The search looks for the strain along [001] under uniaxial stress that brings the minimum direct gap of CaF2 (fluorite) to 9.584 eV within 0.010 eV, using HSE06@PBE calculations in GPAW 26.7.0. Geometries were relaxed with PBEsol in a preceding step. Calculations can be run at 0, +1, +2 and +3 % and at no other settings.

The search starts at 0 % with a result of 9.790 eV. The first run used an end of the available range and gave a value above the target. Only settings on one side remain, so +1 % is run next. It gives 9.725 eV. From a straight line through the last two results, the target lies near +3.2 %. At +3 %, the closest available setting, the result is 9.578 eV. Result at +3 %: 9.578 eV. This meets the target, and the search ends after three runs.

For reference, the runs described above are listed below in the order they were carried out.

```
strain (%)	minimum direct gap (eV)
0	9.790
1	9.725
3	9.578
```